# Which biaxial strain in the (001) plane gives InF3 (ReO3 type) the minimum direct gap we want?

The task is to find the biaxial strain in the (001) plane at which InF3 (ReO3 type) has a minimum direct gap of 5.596 eV, within 0.020 eV, using r2SCAN calculations in VASP 6.6.1. Here the choice is restricted: a run can be set up at -3.6, -2.4, -1.2 and 0 %, but nowhere else.

Starting at 0 %, the calculation gives 5.366 eV. With the first run at a limit of the range and its value too low, the remaining candidates all lie on one side. Trying -1.2 % next gives 5.499 eV.

Going by a straight line through the last two runs, the target should be near -2.1 %. The nearest setting, -2.4 %, produces 5.609 eV. Close enough: the search is complete.